At which pressure does the lattice parameter c of ZrTi4Nb3N8 (R3m) come to 59.10 Å, within 0.06 Å? I tried to answer this with PET-OMAD-S calculations in UPET 0.3.1. Only the following settings could be computed: 0, 5, 10 and 20 GPa.

I began with 0 GPa, which gives 60.41 Å. So far the value was too high. It is well established that pressure usually shortens the lattice parameters, so the next setting to try was 5 GPa, and it gave 60.06 Å. Drawing a straight line through the last two results, I expect the target near 18.7 GPa. I ran the closest available setting, 20 GPa, and got 59.13 Å. That is close enough to the target of 59.10 Å, so the search ends after three runs.

Here is the full record of those runs, in the order they were made.

| pressure (GPa) | c (Å) |
|---|---|
| 0 | 60.41 |
| 5 | 60.06 |
| 20 | 59.13 |